For SiC (zinc blende), the minimum direct gap depends on biaxial strain in the (110) plane. Which value gives 5.36 eV, within 0.01 eV? G0W0@PBE calculations in VASP decide. Each crystal structure was first relaxed with PBEsol, then used in these calculations. Only a limited set of settings is available. It consists of -2.25, -1.5, -0.75 and 0 %.

The first run, at 0 %, gives 5.62 eV.

At the end of the range, the first run gave a value that is too high. That leaves settings on one side only. Next is -1.5 %, which gives 5.46 eV.

Next comes a linear estimate. The last two runs point to about -2.44 %. At -2.25 %, the closest setting, the result is 5.36 eV.

It meets the tolerance. In total the search took three runs.